The question for Sb2Se3 (Pnma) is at which biaxial strain in the (100) plane its minimum direct gap reaches 1.09 eV, within 0.01 eV. We are answering it with r2SCAN+D4 calculations in VASP. All geometries come from an earlier relaxation with HSE06+D3. The available settings are -3, -2, -1 and 0 %, and nothing in between can be run.

At 0 %, the starting point, the result is 1.15 eV.

A value that is too high from the very end of the range narrows things down to one side. Our next run therefore used -2 %, and it returned 1.09 eV.

We are now within the tolerance of the target, so no further runs are needed. In total the search took two runs.